We search 11 crystals of space group I-43m for one with a density of 6.24 g/cm³, give or take 0.20 g/cm³, running MACE-MPA-0 in MACE 0.3.16 for one candidate at a time.

Known beforehand for all candidates, the mean atomic mass is:

```json
[
  {"candidate": "Na3SbS4", "mean atomic mass (u)": 39.9},
  {"candidate": "NbTl3Se4", "mean atomic mass (u)": 127.7},
  {"candidate": "In", "mean atomic mass (u)": 114.8},
  {"candidate": "TaTl3Se4", "mean atomic mass (u)": 138.7},
  {"candidate": "Cu3SbS4", "mean atomic mass (u)": 55.1},
  {"candidate": "Eu3In4Pt4", "mean atomic mass (u)": 154.1},
  {"candidate": "TaTl3S4", "mean atomic mass (u)": 115.3},
  {"candidate": "Na3SbO3", "mean atomic mass (u)": 34.1},
  {"candidate": "Li3SbS4", "mean atomic mass (u)": 33.9},
  {"candidate": "Eu3Sb5O12", "mean atomic mass (u)": 62.8},
  {"candidate": "VTl3Se4", "mean atomic mass (u)": 122.5}
]
```

For crystals of space group I-43m, earlier results link a higher mean atomic mass to a higher density in most cases. That guides which candidate comes next.

We begin the search at Na3SbO3, which yields 3.56 g/cm³.

Below target, so a higher mean atomic mass is next: In (114.8 u) gives 6.87 g/cm³.

That is too high, so we move to a crystal with a lower mean atomic mass: Eu3Sb5O12, at 62.8 u. It gives 6.28 g/cm³.

The result meets the target of 6.24 g/cm³, so this crystal is the answer.